# Adjusting the biaxial strain in the (001) plane to set the mean nearest-neighbour distance of Cs2AgBiBr6 (Fm-3m)

Calculations at the LDA level in SIESTA 5.4.2 were used to locate the biaxial strain in the (001) plane at which Cs2AgBiBr6 (Fm-3m) attains a mean nearest-neighbour distance of 2.971 Å, to within 0.002 Å. Runs can be carried out only at -1.2, 0, +1.2 and +2.4 %, with no intermediate settings.

We began at 0 %, which yields 2.950 Å.

With the current value too low, the choice of the next setting follows from the fact that stretching a crystal usually moves its atoms apart. Accordingly, +2.4 % is calculated next and yields 2.972 Å.

The result lies close enough to 2.971 Å to fall within the tolerance, and no further runs are needed.

An exact value of 2.971 Å would correspond, by interpolation, to about +2.29 %.